Screening crystals that contain tin for a target band gap

Among 11 crystals that contain tin, we look for one whose band gap equals 0.427 eV, within 0.100 eV, calculating one candidate after another with HSE06@PBE in GPAW 26.7.0. The crystal structures come from a prior relaxation with LDA.

For all candidates, the mean atomic mass is available beforehand, as listed below.

| candidate | structure | mean atomic mass (u) |
|---|---|---|
| SnPbO3 | cubic perovskite | 75 |
| K2SnCl6 | Fm-3m | 46 |
| MgSn2I3Br3 | P-31m | 98 |
| MgZnSn2O6 | R3 | 42 |
| GeSnN2 | Ima2 | 55 |
| KLaSn2O6 | P4/mmm | 51 |
| Ba2SrCaSn4O12 | I4/mmm | 53 |
| SiSnCO6 | P2 | 28 |
| HfGeSn2N4 | Cm | 68 |
| ZnSnP2 | Pmn2_1 | 62 |
| MgSnTeS | R3m | 76 |

For crystals that contain tin, earlier results indicate that the mean atomic mass and the band gap mostly move in opposite directions. The search therefore picks candidates by their mean atomic mass.

The search begins with SiSnCO6. Its band gap comes out at 4.648 eV.

Since the value is too high, the next choice is MgSnTeS, with a higher mean atomic mass of 76 u. The calculation returns 0.461 eV.

The search therefore ends with this crystal as the one sought.